The aim is a lattice parameter a of 4.1441 Å (tolerance 0.0040 Å) for SiGe2Sn (Pmm2), to be reached by adjusting the pressure. All runs are carried out with GPAW at the PBE level. Only the settings 0, 1, 2, 3 and 4 GPa can be used for runs.

A first calculation is made at 3 GPa, with the result 4.0983 Å. So far the value is too low. It is known that pressure usually shortens the lattice parameters, and the search is therefore moved to 2 GPa, where 4.1200 Å results. On a straight line through the last two results the target lies near 0.9 GPa. This is approximated by 1 GPa, which gives 4.1421 Å. With this result inside the tolerance, the search is complete after three runs.

All runs are summarised in the following table, in chronological order.

```
pressure (GPa)   a (Å)
3               4.0983
2               4.1200
1               4.1421
```